We search 10 crystals that contain yttrium for an electronic permittivity of 5.538, within 0.200, using r2SCAN calculations in the unnamed plane-wave code, one candidate after another.

From earlier calculations, the band gap is already known for each candidate:

| candidate | band gap (eV) |
|---|---|
| Cs2YAgF6 (Fm-3m) | 3.9 |
| YClO (P4/nmm) | 5.6 |
| YSc4InN6 (Cm) | 1.0 |
| Y2Si2Se7 (C2/m) | 0.9 |
| PaYO4 (I4_1/amd) | 3.2 |
| Y2O3 (P-3m1) | 4.7 |
| Li2YSbTe2Se2 (P2/m) | 0.9 |
| Y2TaNbO8 (C2) | 4.2 |
| Y2O3 (R-3c) | 5.1 |
| YSc2GaN4 (R3m) | 0.9 |

The choice is guided by earlier results for crystals that contain yttrium, where a lower electronic permittivity is mostly found together with a larger band gap.

The search begins with YClO, whose electronic permittivity is 3.979. Too low. A smaller band gap is needed, so Y2TaNbO8 (4.2 eV) is next, giving 4.385. That is too low, so the next candidate should have a smaller band gap: PaYO4, with 3.2 eV. It gives 5.011. Since the result is too low, we pick a crystal with a smaller band gap, namely YSc4InN6 (1.0 eV), and get 8.773. After four runs, the search stops without a match. The results so far and the rule behind the search say that the wanted crystal should have a band gap between 1.0 eV and 3.2 eV. None of the untried candidates falls in that range. The closest result was that of PaYO4, with 5.011.